The aim is to find the strain along [100] under uniaxial stress at which the band gap of ZrTi3O8 (Cm) reaches 2.32 eV, to within 0.01 eV. Calculations with PBEsol in VASP are used for this. Runs can be performed only at 0, +1, +2 and +3 %.

The first run, at 0 %, gives 2.26 eV. The first run used a setting at one end of the available range, and its value was too low. Only settings on one side therefore remain, and the next is +1 %, which gives 2.28 eV. A linear estimate from the last two runs puts the target near +3.0 %. The closest setting available, +3 %, gives 2.37 eV. A straight line through the last two runs reaches the target at about +1.9 %. The nearest available setting is +2 %, which gives 2.32 eV. This is within the tolerance, so the search ends.